Here we search for the strain along [0001] under uniaxial stress that brings the volume per atom of Ga2InP3 (P3m1) to 21.45 Å³, to within 0.02 Å³. Each trial is a calculation with PBEsol in VASP. Only -3, -2, -1 and 0 % are available as settings for the runs, and any answer must be chosen from among them.

A first run at 0 % gives us 21.80 Å³. Since the result so far is too high and since stretching a crystal usually gives it more volume, the sensible next step is -2 %. Running it gives 21.56 Å³. From a linear estimate based on the latest two runs, the target should be reached at about -2.9 %. We choose -3 % as the nearest setting and obtain 21.44 Å³. We have found the setting we were looking for: -3 % gives 21.44 Å³, which meets the target of 21.45 Å³ after three runs.

For reference, here are all of these runs again, in the order they were made.

| strain (%) | volume per atom (Å³) |
|---|---|
| 0 | 21.80 |
| -2 | 21.56 |
| -3 | 21.44 |